## Tuning the transverse strain of SnS2 (Fd-3m) by varying the strain along [111] under uniaxial stress

For SnS2 (Fd-3m), a transverse strain of 0.294 % is wanted, with a tolerance of 0.030 %. The strain along [111] under uniaxial stress is changed from run to run, and the transverse strain is calculated each time with PET-OMat-S+D3(BJ) in UPET 0.3.1. The choice of settings is limited, since a run can be set up only at -1.6, -0.8, +0.8 and +1.6 %.

A value of -0.151 % is found in the first run, which is made at +0.8 %. So far the result is too low. It is known that a crystal that is stretched in one direction usually shrinks across it. Accordingly, -1.6 % is tried next, and 0.282 % is obtained. The difference from the target, 0.294 %, is now within the tolerance, so the search can be ended.